On the strain along [111] under uniaxial stress required for a given volume per atom of SrTiO3 (cubic perovskite)

I searched for the strain along [111] under uniaxial stress that gives SrTiO3 (cubic perovskite) a volume per atom of 11.72 Å³, accepting a deviation of 0.01 Å³. All runs used r2SCAN with VASP. Runs are possible at -4.5, -3, -1.5 and 0 % and at no other settings.

At 0 %, the calculation gives 11.99 Å³. At this point the result is too high. It is known that stretching a crystal usually gives it more volume, so the search moves to -3 %. This gives 11.81 Å³. A straight line through the last two runs reaches the target at about -4.5 %. The nearest available setting is -4.5 %, which gave 11.72 Å³. The result is within the tolerance, which ends the search after three runs.

The table that follows lists each of the runs described above, in the order in which they were carried out.

```
strain (%)  volume per atom (Å³)
0                          11.99
-3                         11.81
-4.5                       11.72
```